Calculations with PBE in CP2K are used to determine the strain along [100] under uniaxial stress at which TiNbSi4 (F222) attains a transverse strain of -0.23 %, to within 0.02 %. The search is confined to the settings -1.6, -0.8, +0.8 and +1.6 %, since these are the only ones at which a run can be made.

A first calculation at -1.6 % yields 0.25 %. It is known that a crystal that is stretched in one direction usually shrinks across it. With the current value too high, this fixes the side on which the search must continue, and the run with -0.8 % returned 0.12 %.

The last two runs, joined by a straight line, suggest that the target is reached at about +1.35 %. We therefore take +1.6 %, the nearest setting, and obtain -0.23 %. The value is within the tolerance, so the search stops at this point.